**Finding a crystal with a chosen Young's modulus among crystals of space group P-3m1 that contain nitrogen**

The question in this section is which of 9 crystals of space group P-3m1 that contain nitrogen has a Young's modulus of 232.15 GPa, to within 7.00 GPa. The Young's modulus was calculated one candidate at a time with r2SCAN in VASP 6.6.1. For each of the candidates, the volume per atom is known from previous calculations. These values are given below.

```
candidate  volume per atom (Å³)
Sc2InN3                   11.87
Hf2SN2                    14.12
AlGa2N3                    9.03
YSc2N3                    12.52
Hf2SeN2                   14.86
AlIn2N3                   11.18
Hf2TeN2                   16.24
Sc2AlN3                   10.39
CaMg2N2                   13.08
```

In earlier results for crystals of space group P-3m1 that contain nitrogen, the volume per atom and the Young's modulus mostly move in opposite directions, with a larger volume per atom going with a lower Young's modulus, and this guided the choice. For the first candidate, YSc2N3, the Young's modulus is 351.53 GPa. As this is too high, a crystal with a larger volume per atom was needed, and Hf2TeN2, at 16.24 Å³, gives 201.45 GPa. A linear estimate based on the last two results suggests a volume per atom of about 15.48 Å³. Of the remaining crystals, Hf2SeN2 (14.86 Å³) lies nearest to this, and its result is 229.63 GPa. As this falls within the tolerance, this crystal is the one sought, and no further crystals were examined.